## Matching a target lattice parameter c within crystals of space group P31m that contain nitrogen

Which of these 8 crystals of space group P31m that contain nitrogen has a lattice parameter c of 5.4401 Å, within 0.0100 Å? I calculate the lattice parameter c one candidate at a time, with SCAN in VASP. The mean atomic mass of each candidate is already known:

```
candidate    mean atomic mass (u)
In5BN6                      55.75
ScIn5N6                     58.59
AlGa2In3N6                  49.58
AlIn5N6                     57.09
YIn5N6                      62.25
Mg3SiSn2N6                  35.21
Al3B3SbP2N3                 28.26
Al6As3P2N                   38.55
```

Among crystals of space group P31m that contain nitrogen, a higher mean atomic mass has mostly gone with a larger lattice parameter c in earlier results. This guides my choice. I start with YIn5N6. Its lattice parameter c comes out at 5.7287 Å. That is above the target. Next is AlGa2In3N6, with a lower mean atomic mass of 49.58 u. Result: 5.4812 Å. The result is above the target, so the next pick has a lower mean atomic mass. That is Al6As3P2N, with 38.55 u, and it gives 6.2184 Å. The result for Al6As3P2N moved away from the target, against the rule of thumb. So the mean atomic mass is not all that counts. I continue. Result too high. Moved to a lower mean atomic mass with Al3B3SbP2N3 (28.26 u): 5.4450 Å. This crystal fits, which ends the search.